How we picked a crystal by its elastic constant C11 from crystals that contain barium

The question was which of 9 crystals that contain barium had an elastic constant C11 of 109.4 GPa, within 9.0 GPa. We calculated the elastic constant C11 one candidate at a time, with WC in SIESTA. Here is the volume per atom for each candidate, as known from earlier calculations.

| candidate | structure | volume per atom (Å³) |
|---|---|---|
| BaAg2Se2 | I4/mmm | 24.4 |
| BaCa2PbS | P4/mmm | 33.8 |
| BaSnO3 | cubic perovskite | 14.4 |
| BaTaO3 | cubic perovskite | 13.6 |
| BaAu2Se2 | I4/mmm | 24.1 |
| BaCu2Se2 | I4/mmm | 21.2 |
| BaLi2O2 | I4_1/amd | 15.8 |
| BaLi2Se2 | I4/mmm | 22.7 |
| BaTiO3 | cubic perovskite | 12.6 |

Among crystals that contain barium, earlier results showed a larger volume per atom mostly going with a lower elastic constant C11, and that guided which candidate we picked.

We picked BaAg2Se2 to start with, and it came out at 96.9 GPa.

Since the result was below the target, we moved to a smaller volume per atom and took BaAu2Se2 (24.1 Å³), which gave 99.2 GPa.

That was too low, so the next crystal had a smaller volume per atom. It was BaCu2Se2, with 21.2 Å³, and it gave 115.7 GPa.

So this was the crystal we had been looking for.